## Finding a target elastic constant C33 among crystals of three elements

This section records a search among 11 crystals of three elements for one with an elastic constant C33 of 849.30 GPa, within 7.00 GPa. Each candidate was calculated in turn with PBEsol in VASP. I start from the volumes per atom obtained in earlier calculations, which the table below gives for each candidate.

```
candidate,structure,volume per atom (Å³)
LiAsO3,R-3c,11.006
AlCo2Ag,P4/mmm,12.537
BaTiS3,P3m1,22.935
HgCdSe2,P3m1,28.671
Na3LiO2,R-3m,18.174
Li2CuAs,P6_3/mmc,14.577
Ti2AlW,P4/mmm,15.764
VWN2,P-6m2,9.275
K3Cu3Sb2,R-3m,27.150
Ti2RuSi2,P4/mbm,14.283
HfCdO3,R3c,12.610
```

For crystals of three elements, earlier results indicate that a larger volume per atom mostly goes with a smaller value of elastic constant C33, and I chose the candidates with this in mind. A first run for LiAsO3 gives 76.98 GPa. The result lies below the target, so the next candidate was VWN2, with a smaller volume per atom of 9.275 Å³. Its result is 852.25 GPa. This crystal meets the target of 849.30 GPa, and I ended the search here.